We seek a crystal with a density of 8.24 g/cm³, within 0.40 g/cm³, among 13 crystals that contain cobalt. Each candidate is calculated in turn with PBE, using VASP.

The mean atomic mass of each candidate needs no new calculation. It is given in the table below.

```
candidate            mean atomic mass (u)
Fe3Co2O5 (R-3m)                        37
Al3CoNiAg (P3m1)                       51
Al9Co2 (P2_1/c)                        33
CoNiPBr (P3m1)                         57
Fe2CoNi8Pd (P4/mmm)                    62
CoIr (P4/nmm)                         126
Co3CuAg2 (P3m1)                        76
Fe2CoNiPt3Rh (Pmm2)                   115
CoMoSi (Pnma)                          61
AlInCoRu (P4mm)                        75
La2AlCo2As (P4mm)                      83
MnCoPt2 (Pmmm)                        126
Co4NiRh (Cm)                           66
```

In crystals that contain cobalt, the density has mostly increased with the mean atomic mass in earlier results. The search relies on this tendency when choosing candidates.

1. The search starts with Al3CoNiAg, which gives 6.32 g/cm³.
2. The target lies above this value. The next crystal should have a higher mean atomic mass, and Fe2CoNi8Pd, at 62 u, is chosen. Its result is 9.02 g/cm³.
3. The value exceeds the target, so the search moves to a lower mean atomic mass. The next candidate, CoNiPBr, has 57 u. It yields 5.29 g/cm³.
4. This result is too low. A crystal with a higher mean atomic mass is taken next. This is CoMoSi, with a mean atomic mass of 61 u, and it gives 8.02 g/cm³.

This crystal meets the target of 8.24 g/cm³ within the tolerance. Four runs were needed in total.